This search finds the biaxial strain in the (0001) plane for which the minimum direct gap of TiCd2SnO6 (R3) equals 3.86 eV within 0.01 eV. Calculations: HSE06, VASP. Geometries were taken from an earlier relaxation with r2SCAN. The available settings are -1, 0, +1 and +2 %. No other settings can be run.

We start at 0 %. The result is 3.94 eV.
This is too high. One run does not show which way to go, so we try −1 %. It gives 4.01 eV.
A straight line through the last two points gives about +1.1 %. The nearest available setting is +1 %. It yields 3.85 eV.
That is close enough to 3.86 eV. The search stops after three runs.